Among 15 crystals that contain germanium, one with a minimum direct gap of 7.2 eV, within 0.2 eV, is sought. Calculations with r2SCAN in GPAW 26.7.0 are run one candidate at a time.

For each candidate, earlier calculations provide the formation energy. These values are given in the table.

```
candidate,formation energy (eV/atom)
BaGeO3 (P2_12_12_1),-2.457
BaAg2GeSe3S (Cm),-0.861
MgGeO2 (R-3m),-1.648
ZrHf2GeO8 (P2),-3.199
Si3GeO8 (P3),-2.598
ZrTi2GeO8 (I-42m),-2.995
Cs2GeF6 (Fm-3m),-3.015
Si3Ge2Sn (Imm2),0.082
Si5Ge3 (P3m1),0.032
WGeO5 (I4mm),-1.843
Si2Ge3Sn (I-4m2),0.070
HfGeTe4 (Cmc2_1),-0.541
HfGeSO2 (P4/mmm),-1.796
SiGeSnO6 (P2),-1.983
SiGeO4 (C2),-2.318
```

Earlier results for crystals that contain germanium show a trend. Those with a higher formation energy mostly have a smaller minimum direct gap. We use this to guide the choice. BaGeO3 is the first candidate. It gives 4.5 eV. This is under the target. Next is Cs2GeF6, with a lower formation energy of −3.015 eV/atom. The result is 7.3 eV. This matches the target of 7.2 eV. The search stops with this crystal.